Search over 11 crystals of space group P4mm for a Debye temperature of 392 K, within 10 K. One SevenNet-l3i5 calculation per candidate, run in SevenNet 0.13.0.

The table lists the volume per atom of each candidate, taken from earlier calculations.

```
candidate      volume per atom (Å³)
Ti3VCN3                         9.6
BaTaNO2                        14.5
Ba2CoNiTe4                     29.5
Mn2AlInCd2Cu2                  16.0
CsNbO3                         18.9
CaTaNO2                        13.5
Co3Ni3Pt2                      12.1
Pd6Si5Ge                       15.0
SrTaNO2                        13.7
MnFeNi9Pt                      11.4
ZnCuSn2O4                      16.2
```

For crystals of space group P4mm, earlier results link volume per atom and Debye temperature: where the volume per atom is larger, the Debye temperature is mostly lower. This sets the order of the search. The search starts at Pd6Si5Ge, which gives a Debye temperature of 180 K. The result is too low. Moving to a smaller volume per atom, Ti3VCN3 at 9.6 Å³ gives 807 K. A straight line through the last two results puts the target at a volume per atom of about 13.2 Å³. Nearest remaining: CaTaNO2 (13.5 Å³), which gives 363 K. Below target. Next is Co3Ni3Pt2, with a smaller volume per atom of 12.1 Å³: 392 K. This crystal matches the target within the tolerance, which ends the search after four runs.